**Setting the density of Ge4Pb (I-4m2) by means of biaxial strain in the (001) plane**

Runs with SevenNet-l3i5 in SevenNet 0.13.0 are used to find the biaxial strain in the (001) plane at which Ge4Pb (I-4m2) reaches a density of 5.924 g/cm³. A deviation of up to 0.009 g/cm³ is accepted. Calculations are available only at 0, +1.2, +2.4 and +3.6 %.

A first calculation at 0 % yields 6.049 g/cm³. A result that is too high calls for a change of setting. The change is chosen because stretching a crystal usually lowers its density. +1.2 % is taken next. It yields 5.987 g/cm³.

A linear estimate from the last two runs puts the target near +2.4 %. The closest setting that can be used is +2.4 %. The run there gives 5.927 g/cm³. The result matches the target of 5.924 g/cm³ within the tolerance. No further run is needed.